### A target band gap among crystals of space group I4mm that contain oxygen

We searched 15 crystals of space group I4mm that contain oxygen for one with a band gap of 3.367 eV, within 0.100 eV, computing the band gap of each candidate in turn with PBE+D3(BJ) in VASP.

The volume per atom of every candidate is available from earlier calculations and is collected here.

| candidate | volume per atom (Å³) |
|---|---|
| SnPb3O4 | 19.5 |
| ZnSn7O8 | 17.2 |
| Ca3TaBiO7 | 16.2 |
| CaZnSn2O4 | 17.6 |
| CuSnO2 | 15.7 |
| ZnSnO2 | 16.2 |
| La3YI4O4 | 25.2 |
| ZnSn3O4 | 17.1 |
| LaY3I4O4 | 23.9 |
| YBiTeO2 | 19.4 |
| Sn3PbO4 | 18.2 |
| ZnCdSn2O4 | 17.0 |
| Ca3BiAsO7 | 14.5 |
| Ca3TaAsO7 | 13.7 |
| Ca3NbAsO7 | 13.5 |

Earlier results for crystals of space group I4mm that contain oxygen show that those with a larger volume per atom mostly have a larger band gap, which guides the choice among these candidates. We started with ZnSn7O8, which gives 0.000 eV. This is too low, so we turned to a crystal with a larger volume per atom: La3YI4O4, whose volume per atom is 25.2 Å³, gives 3.270 eV. This lies within the tolerance around the target of 3.367 eV, so this crystal is the one sought, found after two runs.